Which of 12 films with (11-20) faces has a band gap of 2.80 eV within 0.06 eV? To answer this, candidates were calculated one after another using PBEsol+D3(BJ) as implemented in SIESTA. For reference, the values of mean nearest-neighbour distance obtained in earlier calculations are summarised below for all candidates.

| candidate | crystal structure | film | mean nearest-neighbour distance (Å) |
|---|---|---|---|
| CdS(11-20) | wurtzite | 6.2 Å | 2.473 |
| LaAgF4(11-20) | R-3m | 6.2 Å | 2.332 |
| Sr2IN(11-20) | R-3m | 7.9 Å | 2.636 |
| In2S3(11-20) | R-3c | 6.6 Å | 2.516 |
| MgZnO2(11-20) | P3m1 | 6.5 Å | 1.918 |
| AlInP2(11-20) | R3m | 4.0 Å | 2.370 |
| MgHgS2(11-20) | R3m | 4.1 Å | 2.409 |
| ZnCdSe2(11-20) | R3m | 4.1 Å | 2.448 |
| Zn3Cd2S5(11-20) | R3m | 3.9 Å | 2.309 |
| RbLaF4(11-20) | R-3m | 4.2 Å | 2.354 |
| KBiS2(11-20) | R-3m | 4.2 Å | 2.692 |
| CdZnS2(11-20) | P3m1 | 7.9 Å | 2.344 |

For films with (11-20) faces, earlier calculations indicate that the band gap is mostly smaller where the mean nearest-neighbour distance is larger. This relation informed the order in which candidates were examined. We began with KBiS2(11-20), obtaining a band gap of 2.29 eV. Being below the target, this result points to a smaller mean nearest-neighbour distance. Sr2IN(11-20), with 2.636 Å, was therefore calculated next and gives 1.30 eV. Contrary to the expected trend, Sr2IN(11-20) moves the result away from the target, so the mean nearest-neighbour distance cannot be the sole guide. Since the result is too low, a candidate with a smaller mean nearest-neighbour distance was selected, namely ZnCdSe2(11-20) (2.448 Å), which gives 2.36 eV. From the last two results, a linear estimate gives a mean nearest-neighbour distance of approximately 2.370 Å. Among the candidates not yet calculated, AlInP2(11-20) (2.370 Å) is nearest, and its value is 1.90 eV. For AlInP2(11-20), the value departs from the target instead of approaching it. The mean nearest-neighbour distance alone therefore does not account for the trend. As the result falls short of the target, we turned to Zn3Cd2S5(11-20), whose mean nearest-neighbour distance is smaller (2.309 Å). The calculated value is 2.88 eV. The last two results, connected by a straight line, point to a mean nearest-neighbour distance of around 2.314 Å. Of those remaining, LaAgF4(11-20) lies nearest at 2.332 Å and yields 2.82 eV. Its value matches the target of 2.80 eV within the tolerance, so this is the crystal being looked for.